The task is to find, among 16 crystals of two elements, a crystal with a density of 17.85 g/cm³, give or take 0.40 g/cm³. We compute the candidates one by one with MS-PBEl in VASP 6.6.1. The mean atomic mass of each candidate is already known:

| candidate | structure | mean atomic mass (u) |
|---|---|---|
| Ru3As | Pm-3n | 95 |
| V2Ga | I4/mmm | 57 |
| GaSb | zinc blende | 96 |
| Pt3Si2 | P-3m1 | 128 |
| Pd3Si2 | P-3m1 | 75 |
| Au3Pd | Pmm2 | 174 |
| WSi2 | I4/mmm | 80 |
| Ga2O3 | R-3c | 37 |
| V2In | I4/mmm | 72 |
| NbS | P6_3/mmc | 62 |
| In3Au2 | P-3m1 | 148 |
| CaF2 | Pnnm | 26 |
| SnO2 | P4_2/nmc | 50 |
| BAs | zinc blende | 43 |
| In3Ir2 | P-3m1 | 146 |
| Si5C7 | Pm | 19 |

Among crystals of two elements, mean atomic mass and density mostly rise together: a higher mean atomic mass tends to mean a higher density. This guides our choice.

We calculate Ga2O3 first and get 6.28 g/cm³.

Below target. Au3Pd has a higher mean atomic mass, 174 u, and gives 17.60 g/cm³.

The result meets the target of 17.85 g/cm³, so this is our crystal.